Among 13 crystals of space group Cm, we search for one with a volume per atom of 20.46 Å³ within 0.70 Å³, calculating each candidate separately with r2SCAN in VASP.

The table gives the known mean atomic mass of the candidates.

<table>
<tr><th>candidate</th><th>mean atomic mass (u)</th></tr>
<tr><td>In4BiSbP2</td><td>106</td></tr>
<tr><td>Al3GaIn2SbAs5</td><td>73</td></tr>
<tr><td>Zn3HgTe4</td><td>113</td></tr>
<tr><td>Al5GaAs6</td><td>55</td></tr>
<tr><td>In4BrCl3</td><td>81</td></tr>
<tr><td>Sc2AlGaS6</td><td>38</td></tr>
<tr><td>TaNb2Al7Ni2</td><td>56</td></tr>
<tr><td>Si3Sn2Pb3</td><td>118</td></tr>
<tr><td>Si4GeSn2C5</td><td>40</td></tr>
<tr><td>Si4GeSn2C3</td><td>46</td></tr>
<tr><td>Al6GaAs6N</td><td>50</td></tr>
<tr><td>AlIn4Sb5</td><td>110</td></tr>
<tr><td>MgZn4O5</td><td>37</td></tr>
</table>

Here we rely on earlier results for crystals of space group Cm, in which a higher mean atomic mass mostly goes together with a larger volume per atom.

For Al3GaIn2SbAs5, the first candidate, the result is 25.62 Å³. To bring the result down, the search picks a crystal with a lower mean atomic mass: Al6GaAs6N (50 u). It gives 20.54 Å³. This is the crystal we were looking for, so the search ends.